Share of Hg replaced by Zn as a control on the density of Cd4Hg2Se5S (Cm)

For Cd4Hg2Se5S (Cm), the goal is a density of 5.3 g/cm³ within 0.1 g/cm³, and the share of Hg replaced by Zn that gives it is sought through r2SCAN calculations in the unnamed plane-wave code. Only the settings 0, 25, 50, 75 and 100 % were available for the runs.

With the setting at 50 %, the first result is 5.8 g/cm³. This is too high, and one run does not show which way to go, so a second run is made at 0 %. It gives 6.2 g/cm³.

That step was in the wrong direction. On the other side, at 100 %, the result is 5.3 g/cm³. Here the target of 5.3 g/cm³ is met within the tolerance, after three runs in total.